At which strain along [110] under uniaxial stress does the volume per atom of TiAl3 (Cu3Au type) reach 15.431 Å³, give or take 0.010 Å³? Calculations with PET-MAD-S 1.6 in UPET can answer that. The possible settings are -3, -2, -1 and 0 %. Runs at other values are not an option.

A first calculation at 0 % yields 15.512 Å³. Physics gives a clear hint here, since stretching a crystal usually gives it more volume. As the value so far is too high, the next step is −1 %, which yields 15.427 Å³. That is close enough, and the search ends. If we interpolate between the runs, exactly 15.431 Å³ falls at about −0.95 %.